**Point defects in crystals that contain nitrogen: selection by defect formation energy**

For 13 point defects in crystals that contain nitrogen, the question is which one reaches a defect formation energy of -2.968 eV within 0.400 eV. One candidate after another is calculated with PBE, using Quantum ESPRESSO. Earlier calculations give the outward shift of the neighbours of each candidate, as listed below.

| candidate | crystal structure | defect | mean outward shift of neighbours (Å) |
|---|---|---|---|
| Si5GeN8 | Pm | Si vacancy (site 3 of 5), cell of 27 atoms | 0.11 |
| ScAl5N6 | R3 | Al vacancy (site 2 of 3), cell of 23 atoms | 0.30 |
| Ga3InN4 | Pm | N vacancy (site 3 of 4), cell of 31 atoms | -0.01 |
| AlGa2In3N6 | P3m1 | N vacancy (site 2 of 6), cell of 35 atoms | -0.08 |
| YSc2In2N5 | R3m | N vacancy (next to 3 In and 3 Sc), cell of 29 atoms | 0.07 |
| InAlN2 | P3m1 | Al-on-In antisite, cell of 36 atoms | -0.20 |
| Sc2InN3 | P-3m1 | N vacancy (site 2 of 4), cell of 35 atoms | 0.03 |
| NbMoCN | P3m1 | N vacancy, cell of 35 atoms | 0.08 |
| Ga2PN | P3m1 | P vacancy (site 1 of 3), cell of 35 atoms | -0.28 |
| ScN | rock salt | N vacancy, cell of 53 atoms | 0.08 |
| WMo3N4 | P-6m2 | Mo-on-W antisite, cell of 32 atoms | 0.02 |
| HfTi2NbN4 | P3m1 | Hf vacancy, cell of 31 atoms | 0.06 |
| HfTiCN | R3m | Hf vacancy, cell of 27 atoms | 0.09 |

Earlier results for point defects in crystals that contain nitrogen show that those with a larger outward shift of the neighbours mostly have a higher defect formation energy, and this guides the choice.

The first candidate is the N vacancy in ScN, with a calculated defect formation energy of -0.727 eV.

This is too high, so a crystal with a smaller outward shift of the neighbours comes next: the N vacancy in Ga3InN4, whose outward shift of the neighbours is -0.01 Å. It gives 2.617 eV.

Contrary to the rule of thumb, the N vacancy in Ga3InN4 gives a value further from the target, which shows that the outward shift of the neighbours is not the only factor. Further candidates are calculated. Because the last result is too high, the Al-on-In antisite in InAlN2 is chosen next for its smaller outward shift of the neighbours, -0.20 Å. It yields -3.197 eV.

With this value inside the tolerance, the search is complete after three runs.